### Searching crystals of space group I4/mmm for a chosen Fermi velocity

This search goes through 9 crystals of space group I4/mmm to find one with a Fermi velocity of 3.66 ×10⁵ m/s, within 0.20 ×10⁵ m/s. The Fermi velocity is calculated with PBEsol in GPAW 26.7.0, one candidate at a time.

Since the volume per atom of each candidate was calculated earlier, we can list it right away:

\begin{tabular}{lr}
\hline
candidate & volume per atom (Å³) \\
\hline
MnFe2Pt & 12.9 \\
ScCu2 & 14.6 \\
CdHg3 & 22.3 \\
MoGe2 & 14.8 \\
NiMo2 & 13.9 \\
Ga3W & 15.1 \\
TaIn2Ni & 17.4 \\
MnAu2 & 16.2 \\
YAu2 & 20.3 \\
\hline
\end{tabular}

What do earlier results for crystals of space group I4/mmm tell us? Mostly, a larger volume per atom goes together with a higher Fermi velocity, and we will let this guide the choice.

To start, we calculate MnAu2 and obtain 8.16 ×10⁵ m/s. That is too high, so next is a crystal with a smaller volume per atom: MnFe2Pt, at 12.9 Å³. It gives 3.41 ×10⁵ m/s. A straight line through the last two results puts the target at a volume per atom of about 13.1 Å³. Among the crystals left, NiMo2 comes nearest (13.9 Å³), and it gives 1.99 ×10⁵ m/s. This time the rule of thumb did not hold: NiMo2 took us further from the target. Clearly the volume per atom is not the only factor, so we go on. Because the result is too low, we choose Ga3W, whose volume per atom of 15.1 Å³ is larger. Its result is 3.52 ×10⁵ m/s. Here we have found the crystal we wanted, after four runs.